This search concerns HfO2 (P4_2/nmc): which strain along [001] under uniaxial stress gives a volume per atom of 10.79 Å³, within 0.02 Å³? Each run is a PBEsol calculation in VASP. The settings available for the runs are -2, -1, 0, +1 and +2 %, and no others.

We start at +1 % and get 10.87 Å³. So far the result is too high. We know that stretching a crystal usually gives it more volume, so the next run uses -1 %. It gives 10.71 Å³. Following a straight line through the two latest results, the target should lie near 0.0 %. The run at 0 %, the nearest setting, gives 10.79 Å³. This meets the target of 10.79 Å³ within the tolerance. The search is complete.